Memo: strain along [1-100] under uniaxial stress needed to reach a target volume per atom for Al3CoAg2 (P3m1)

Question: at which strain along [1-100] under uniaxial stress does the volume per atom of Al3CoAg2 (P3m1) reach 15.35 Å³, within 0.01 Å³? Calculations with PBE in VASP 6.6.1 are used to answer it. Runs are available only at -3, -2, -1 and 0 %.

A first calculation at 0 % returns 15.43 Å³. The value so far is too high. Since stretching a crystal usually gives it more volume, the next run moves to -2 %, which gives 15.35 Å³. Since this is within tolerance, the search ends after two runs.